Setting the volume per atom of Zn2GaCuS4 (I-42m) by varying the strain along [001] under uniaxial stress

We ask at which strain along [001] under uniaxial stress the volume per atom of Zn2GaCuS4 (I-42m) reaches 18.688 Å³, within 0.007 Å³. We answer this with PBEsol calculations in VASP 6.6.1. Calculations are available only at -1.5, -0.75, 0, +0.75 and +1.5 %.

The first run, at 0 %, gives 18.760 Å³. The current result is too high. It is known that stretching a crystal usually gives it more volume. This points to -1.5 %, which yields 18.692 Å³. This is within the tolerance, so no further run is needed.